## A search among crystals of space group P3_121 for a wanted value of minimum direct gap

To find a minimum direct gap of 2.093 eV, within 0.100 eV, among 11 crystals of space group P3_121, I ran PBEsol calculations in Quantum ESPRESSO for one candidate after another. Listed here is the mean nearest-neighbour distance of each candidate, as obtained in earlier calculations.

| candidate | mean nearest-neighbour distance (Å) |
|---|---|
| CdF2 | 2.203 |
| ZnF2 | 1.902 |
| GaPO4 | 1.591 |
| GeO2 | 1.754 |
| HfO2 | 1.932 |
| S | 2.074 |
| TiO2 | 1.807 |
| B2O3 | 1.371 |
| Ga2O3 | 1.813 |
| InAsO4 | 1.774 |
| Al2O3 | 1.737 |

For crystals of space group P3_121, previous results indicate that the mean nearest-neighbour distance and the minimum direct gap tend to move in opposite directions: where the mean nearest-neighbour distance is larger, the minimum direct gap is mostly smaller. This informs the order of candidates.

For the first candidate, Al2O3, the minimum direct gap comes out as 3.574 eV.

Since the result is above the target, I chose a crystal with a larger mean nearest-neighbour distance, namely HfO2 (1.932 Å), which gave 4.662 eV.

The result for HfO2 moved away from the target, against the rule of thumb, so the mean nearest-neighbour distance is evidently not all that counts. Since the result is above the target, I chose a crystal with a larger mean nearest-neighbour distance, namely CdF2 (2.203 Å), which gave 2.101 eV.

This crystal is accordingly the one that was being looked for, and no further candidates need to be examined.